The biaxial strain in the (010) plane at which the density of AlIn2As3 (Cc) attains 5.22 g/cm³, within 0.01 g/cm³, was located by means of PBEsol calculations in GPAW. Runs are available at -2, -1, 0, +1 and +2 % and at no other settings.

An initial calculation at 0 % returned 5.09 g/cm³.

The next setting, -1 %, was selected on physical grounds: the value so far was too low, and stretching a crystal usually lowers its density. This run gave 5.16 g/cm³.

A linear estimate based on the last two runs places the target near -1.9 %. We therefore calculated at -2 %, the closest available setting, and obtained 5.22 g/cm³.

With this value inside the tolerance, the search was concluded.